**Setting the density of CoTe (NiAs type) by varying the biaxial strain in the (0001) plane**

We search for the biaxial strain in the (0001) plane that sets the density of CoTe (NiAs type) to 8.63 g/cm³ within 0.01 g/cm³. Each run uses PBE in CP2K. Calculations are available only at -1.5, -0.75, 0, +0.75 and +1.5 %.

We begin with +1.5 %, which gives 8.41 g/cm³. The current result is too low. It is known that stretching a crystal usually lowers its density. This points to +0.75 %, which yields 8.49 g/cm³. A linear estimate places the target near −0.56 %. The closest available setting is −0.75 %. The run gives 8.63 g/cm³. The result 8.63 g/cm³ at −0.75 % lies within the tolerance. The search ends after three runs.